Which of the crystals of space group Pm-3m has the wanted bulk modulus?

This example searches among 11 crystals of space group Pm-3m. The goal is a bulk modulus of 84 GPa, within 4 GPa. Each run calculates one candidate with SevenNet-l3i5 in SevenNet. The table lists the volume per atom for each candidate. These values come from earlier calculations.

```
candidate	volume per atom (Å³)
Sc3CdC	19.01
Ca3PbO	23.26
Bi	35.18
LaHo3N4	15.62
Cr3InN4	10.16
As	20.28
VFe3N	10.16
La3YO	28.17
Mg3CdO4	11.00
Sc3InN	17.93
Y4PSe3	23.79
```

What do earlier results tell us? For crystals of space group Pm-3m, the bulk modulus is mostly lower when the volume per atom is larger. We pick candidates with this in mind. The first candidate is La3YO. Its bulk modulus comes out as 54 GPa. The value falls short of the target. Next is Y4PSe3, with a smaller volume per atom, namely 23.79 Å³. The calculation gives 84 GPa. With 84 GPa, Y4PSe3 meets the target. The search is over after two runs.